The aim of this series is to determine at which biaxial strain in the (110) plane the minimum direct gap of Li6MgF8 (Fm-3m) reaches 8.134 eV, within 0.020 eV. Calculations with PBEsol in Quantum ESPRESSO are used to answer this. Only the settings -2, -1, 0, +1 and +2 % are open to calculation in the present work.

The initial run was made at -2 % and produced 8.512 eV. The first run used the setting at one end of the range, and its value came out too high. That leaves only the settings on one side, so -1 % is tried next. It gives 8.457 eV. The last step went in the right direction but not far enough, so the next run was made further on, at 0 %. It gave 8.395 eV. The direction of the last step was correct, but its size was not sufficient. Proceeding further to +1 % gave 8.264 eV. A straight line through the last two runs reaches the target at about +2.0 %. The nearest available setting is +2 %, which gave 8.132 eV. The search is therefore complete, having required five runs in total.

For reference, all runs reported so far are summarised in the table below, in order of execution.

```
strain (%)  minimum direct gap (eV)
-2                            8.512
-1                            8.457
0                             8.395
1                             8.264
2                             8.132
```